Finding the pressure that gives Nb2Se5 (I4/mmm) a target density

The target here is a density of 3.721 g/cm³ for Nb2Se5 (I4/mmm), accepted within 0.070 g/cm³. Runs at different values of the pressure are calculated with AM05 in SIESTA until one meets it. The set of settings for which runs can be carried out is fixed to 0, 2, 4 and 6 GPa.

A first run is made at 0 GPa. It gives 3.487 g/cm³.

Because pressure raises the density, and the value so far is too low, the workflow moves to 2 GPa. This run gives 3.673 g/cm³.

With this result inside the tolerance, the workflow stops, having used two runs in total.